For BN (P6_3/mmc), we search for the shear strain between [1-100] and [11-20] that gives a maximum zone-centre phonon frequency without LO shift of 1269 cm⁻¹ within 1 cm⁻¹. The calculations use GFN1-xTB in tblite. Calculations are possible at 0, +1.12, +2.25 and +3.38 % and at no intermediate or further settings.

A first calculation at 0 % gives 1255 cm⁻¹. A first result below the target at the outermost setting leaves only one direction open. The search therefore turns to +2.25 % and finds 1269 cm⁻¹. The value falls within the tolerance, and the search concludes here.